Which strain along [010] under uniaxial stress gives LaTaO4 (P2_1/c) an effective hole mass of 2.03 mₑ, within 0.01 mₑ? To find out, we calculate the effective hole mass with r2SCAN in VASP 6.6.1 at several settings. The choice is restricted to -0.5, 0, +0.5 and +1 %, since these are the only settings at which a run can be made.

The search opens with a run at +1 %, which gives 2.09 mₑ. Starting at an end of the range gave a value that was too high. That leaves a single direction to search in, and the next choice is 0 %. It yields 1.97 mₑ. A linear estimate from the last two runs puts the target near +0.50 %. The nearest setting we can use is +0.5 %, and it gives 2.03 mₑ. The run at +0.5 %, with 2.03 mₑ, meets the target, and we stop after three runs.